GaInSbAs (Pmm2): determination of the pressure required for a specified mean nearest-neighbour distance

This memo sets out a search for the pressure giving GaInSbAs (Pmm2) a mean nearest-neighbour distance of 2.629 Å within 0.005 Å, using PBE calculations in VASP 6.6.1. Runs are limited to 0, 1.5, 3, 4.5 and 6 GPa, and no intermediate settings are available.

We began at 6 GPa, which gives 2.534 Å. It is known that pressure usually brings the atoms closer together. As the present value is too low, the next run uses 4.5 GPa, which returns 2.553 Å. On a linear estimate the target lies at roughly -1.5 GPa, so the next run was at 0 GPa. It gives 2.626 Å. The value falls within tolerance, which concludes the search after three runs.

The runs described above are listed below in the order in which they were carried out.

| pressure (GPa) | mean nearest-neighbour distance (Å) |
|---|---|
| 6 | 2.534 |
| 4.5 | 2.553 |
| 0 | 2.626 |